This report follows a search among 16 crystals that contain phosphorus. The target is a density of 4.68 g/cm³ within 0.20 g/cm³, and we calculate each candidate with r2SCAN in VASP. Below, we list the mean atomic mass of each candidate, available before the search.

```
candidate  structure  mean atomic mass (u)
AlBP2         Pmn2_1                  24.9
In2B3P5         Imm2                  41.7
Mg3As2P4       P-43m                  38.5
BaNaP6            Cm                  43.3
Zn3P2           Ia-3                  51.6
Ta3Nb5P8        P3m1                  78.4
Al2B4P5N        C222                  22.2
GaIn3Sb3P       Pmm2                 101.3
Ga3AsP2         P3m1                  57.7
ZnSnBiP         Pmm2                 106.0
GaInAsP       Pmc2_1                  72.6
KSnP        P6_3/mmc                  62.9
In4PN3         P-43m                  66.5
CuSiP2         I-42d                  38.4
TaBi2PO8        P2/c                  63.2
ZnInPTe          R3m                  84.7
```

For crystals that contain phosphorus, earlier results show that the density mostly rises with the mean atomic mass, with a higher mean atomic mass giving a higher density. This steers the search.

The search begins with In2B3P5. Its density is 4.24 g/cm³. The result is too low, so we move to a crystal with a higher mean atomic mass: Zn3P2, with 51.6 u. It gives 4.70 g/cm³. The result identifies this crystal as the one sought, which completes the search.